The task is to locate the pressure for which the lattice parameter a of SiGe (P3m1) equals 3.946 Å, with a tolerance of 0.003 Å. All runs use PBE in VASP 6.6.1. Runs can be carried out at 0, 1, 2 and 4 GPa, and at no other settings.

At 4 GPa, the initial calculation yields 3.900 Å. It is known that pressure usually shortens the lattice parameters. With the current value too low, the search therefore continues at 2 GPa, where the result is 3.930 Å. A straight line through the last two runs reaches the target at about 0.9 GPa. The nearest available setting is 1 GPa, which gives 3.946 Å. This lies within the tolerance, and the search ends.